Selecting one of the point defects in crystals that contain nitrogen by its substitution energy

Our task is to find, among 9 point defects in crystals that contain nitrogen, a crystal whose substitution energy equals 2.95 eV within 0.20 eV. Calculations with PET-OMAD-S+D3(BJ) in UPET are carried out for one candidate at a time. We begin from the values of change in volume per atom found in earlier calculations, which are given for each candidate in the table.

```json
[
  {"candidate": "GaAgBrN", "crystal structure": "R3m", "defect": "Ge-doped, cell of 28 atoms", "change in volume (%)": -0.07},
  {"candidate": "Ga4AsN3", "crystal structure": "P-43m", "defect": "Pb-doped, cell of 32 atoms", "change in volume (%)": 2.75},
  {"candidate": "Y3Sc2InN6", "crystal structure": "P3m1", "defect": "Sr-doped, cell of 36 atoms", "change in volume (%)": 1.22},
  {"candidate": "YN", "crystal structure": "rock salt", "defect": "Ti-doped, cell of 32 atoms", "change in volume (%)": -2.38},
  {"candidate": "InAlN2", "crystal structure": "P3m1", "defect": "Si-doped, cell of 36 atoms", "change in volume (%)": -3.16},
  {"candidate": "Al2GaN3", "crystal structure": "P3m1", "defect": "In-doped, cell of 48 atoms", "change in volume (%)": 1.46},
  {"candidate": "Y2AlGaN4", "crystal structure": "P2/m", "defect": "Pb-doped, cell of 32 atoms", "change in volume (%)": 2.90},
  {"candidate": "ZnGaNO", "crystal structure": "Pca2_1", "defect": "Ti-doped, cell of 32 atoms", "change in volume (%)": 0.51},
  {"candidate": "Sc4In3N7", "crystal structure": "C2/m", "defect": "Sn-doped, cell of 28 atoms", "change in volume (%)": -0.22}
]
```

For point defects in crystals that contain nitrogen, earlier results indicate that the substitution energy is mostly higher where the change in volume per atom is larger. The choice of candidate is guided accordingly. The first candidate is Ge-doped GaAgBrN. Its substitution energy comes out as 0.90 eV. Since the value is too low, the next candidate should have a larger change in volume per atom. We choose In-doped Al2GaN3 (1.46 %), which gives 1.87 eV. This is too low, so a crystal with a larger change in volume per atom is taken next: Pb-doped Ga4AsN3, with a change in volume per atom of 2.75 %. It gives 2.43 eV. The result falls short of the target. We therefore turn to Pb-doped Y2AlGaN4, whose change in volume per atom is larger at 2.90 %, and obtain 2.97 eV. The result matches the target of 2.95 eV within the tolerance, so this is the crystal we were looking for.